Determination of the pressure required for a target density in CaCO3 (R-3c)

Calculations at the PBEsol level with VASP 6.6.1 were used to find the pressure for which the density of CaCO3 (R-3c) equals 3.03 g/cm³ to within 0.03 g/cm³. The search is limited to the values 0, 5, 10 and 20 GPa, at which calculations can be performed.

A value of 2.72 g/cm³ resulted from the initial run at 0 GPa. The value obtained so far was too low. Since pressure raises the density, the search moved to 5 GPa, which gave 2.89 g/cm³. From a straight line through the two most recent points, the target is expected at about 9.1 GPa. The run at 10 GPa, the nearest available setting, yielded 3.03 g/cm³. This is within the tolerance, and the search was therefore ended.